**The maximum zone-centre phonon frequency without LO shift of crystals of space group I-42m and the choice of a crystal**

Here the search runs over 9 crystals of space group I-42m. The aim is a maximum zone-centre phonon frequency without LO shift of 716.30 cm⁻¹, within 4.00 cm⁻¹, and each candidate is calculated separately with SevenNet-l3i5 in SevenNet.

For each candidate, the volume per atom is already known from previous calculations, and the table below gathers them.

\begin{tabular}{lr}
\hline
candidate & volume per atom (Å³) \\
\hline
HfSn3Se8 & 26.199 \\
YTiAl2O6 & 9.775 \\
BaTiAl2O6 & 10.968 \\
SrCaHf2O6 & 13.515 \\
SrCaSn2O6 & 13.373 \\
NaLaSn2O6 & 13.328 \\
SrSn2PbO6 & 13.874 \\
LaLuIn2O6 & 13.741 \\
LaYAl2O6 & 10.773 \\
\hline
\end{tabular}

For crystals of space group I-42m, previous results indicate that the volume per atom and the maximum zone-centre phonon frequency without LO shift tend to move in opposite directions, those with a larger volume per atom mostly having a lower maximum zone-centre phonon frequency without LO shift. We use this to pick candidates.

1. Starting with HfSn3Se8, we find a maximum zone-centre phonon frequency without LO shift of 212.80 cm⁻¹.
2. This is too low, so the next candidate should have a smaller volume per atom: NaLaSn2O6, with a volume per atom of 13.328 Å³. It gives 719.00 cm⁻¹.

This crystal is therefore the one we were looking for.